We search 12 crystals of two elements for a Young's modulus of 256.2 GPa, within 9.0 GPa, using PBEsol calculations in VASP 6.6.1, one candidate after another.

From earlier calculations, the volume per atom is already known for each candidate:

```
candidate            volume per atom (Å³)
Zr3Pd5 (P4/mmm)                    17.131
TiO2 (Pa-3)                         9.498
Sn3N4 (I-43d)                      14.620
Al3Pt2 (P-3m1)                     15.870
PdPt3 (Cu3Au type)                 14.863
Cs2O (R-3m)                        33.805
PtTe2 (Pa-3)                       23.847
Rh2P (antifluorite)                13.737
SrSi2 (CdI2 type)                  22.776
PdGe2 (fluorite)                   17.852
CdTe (zinc blende)                 34.222
AgRh3 (Cu3Au type)                 14.237
```

The choice is guided by earlier results for crystals of two elements, where a lower Young's modulus is mostly found together with a larger volume per atom.

The search begins with PtTe2, whose Young's modulus is 81.6 GPa.

Since the result is too low, we pick a crystal with a smaller volume per atom, namely TiO2 (9.498 Å³), and get 282.4 GPa.

From a linear estimate based on the last two results, the target lies near a volume per atom of 11.370 Å³. We take Rh2P (13.737 Å³) and get 256.6 GPa.

That is within the tolerance, so this crystal is the answer, found after three runs.